# Screening crystals that contain niobium for a target density

Which of 11 crystals that contain niobium has a density of 10.407 g/cm³, within 0.300 g/cm³? We calculate the density for one candidate at a time with PBE in the unnamed plane-wave code.

The mean atomic mass is already known for each candidate:

| candidate | mean atomic mass (u) |
|---|---|
| Nb4V2C3 (C2/m) | 57 |
| Ta3NbC4 (Pm-3m) | 85 |
| Nb2CrWN2 (P4mm) | 75 |
| Sr3LiNbO6 (R-3c) | 42 |
| Sc2TaNbO8 (P2) | 41 |
| NbV2O6 (P-3m1) | 32 |
| Zr2HfTaNb2N6 (P3m1) | 68 |
| TaNb2P3 (Cm) | 77 |
| TiTa2NbO8 (C2/m) | 53 |
| HfNb2WO8 (C2/m) | 56 |
| HfTa4NbN6 (Cm) | 90 |

The choice follows a trend seen in earlier results for crystals that contain niobium. When the mean atomic mass is higher, the density is mostly higher too.

First we calculate TiTa2NbO8. The density is 7.436 g/cm³. Below the target, so we move to a higher mean atomic mass. Nb2CrWN2 has 75 u and gives 10.452 g/cm³. Nb2CrWN2 gives 10.452 g/cm³ and meets the target. It took two runs in all.